Choosing the number of layers that gives As2Te3 (C2/m) a target band gap

Here is a search problem. For As2Te3 (C2/m), at which number of layers does the band gap come to 0.533 eV within 0.010 eV? The runs use LDA in VASP. Keep in mind that the geometries come from an earlier relaxation with PBE+D3(BJ). Keep in mind that results can be obtained for 1, 2, 3 and 4 layers only, so those are the settings we can check.

Our first try is at 1 layer, and it comes out at 0.624 eV. We began at one end of the range and got a value above the target. The search can only continue in one direction now. Trying 3 layers gives 0.495 eV. Since the target falls between the runs at 1 layer and 3 layers, the next setting is 2 layers, in between. The result is 0.528 eV. That is close enough to the target of 0.533 eV, and we can stop.